Which of 10 crystals of space group P-3m1 that contain bismuth has a bulk modulus of 72.9 GPa, within 2.0 GPa? The bulk modulus is calculated for one candidate at a time with PET-OMat-S in UPET. The formation energy of each candidate, known from earlier calculations, is listed below.

| candidate | formation energy (eV/atom) |
|---|---|
| Mg2CdBi2 | -0.0554 |
| MnCrBi2 | 0.3042 |
| VCrBi2 | 0.3903 |
| NiPdBi2 | -0.1525 |
| InBi2N3 | 0.6017 |
| SrMg2Bi2 | -0.5571 |
| Ni2Bi3 | 0.1502 |
| Mg3Bi2 | -0.1765 |
| CaMg2Bi2 | -0.5111 |
| BaMg2Bi2 | -0.5838 |

Among crystals of space group P-3m1 that contain bismuth, a higher formation energy has mostly gone with a higher bulk modulus in earlier results. The choice of candidates follows this rule. Calculation begins with CaMg2Bi2, whose bulk modulus is 34.5 GPa. To raise the result, Mg2CdBi2, with a higher formation energy of -0.0554 eV/atom, is calculated next: 37.8 GPa. Since the value is too low, VCrBi2 follows, with its higher formation energy of 0.3903 eV/atom. The result is 71.6 GPa. This meets the target of 72.9 GPa within the tolerance, so the crystal is the one looked for.